## Screening crystals that contain boron by density

Of 9 crystals that contain boron, I want the one whose density is 7.1 g/cm³, within 0.2 g/cm³. Calculations with PET-OMat-S in UPET 0.3.1 are done for one candidate at a time.

For all candidates the mean atomic mass is known in advance:

```
candidate	structure	mean atomic mass (u)
Fe4B3	C2/c	36.5
In3BP4	Pm	59.9
ScAl2B2N5	R3m	19.1
B4SbP3	P-43m	32.2
Fe3NiB4	Imm2	33.7
Fe3NiB2	Fmm2	41.3
KBO2	Fd-3m	20.5
AlBN2	Pmc2_1	16.5
Cr3GaB4	Pmmm	33.6
```

The choice is guided by earlier results for crystals that contain boron. In these, crystals with a higher mean atomic mass mostly also have a higher density.

1. ScAl2B2N5 is calculated first and gives 3.3 g/cm³.
2. Below target. The next choice is Fe4B3, with a higher mean atomic mass of 36.5 u, giving 7.1 g/cm³.

So this is the crystal that fits the target of 7.1 g/cm³. The search ends after two runs.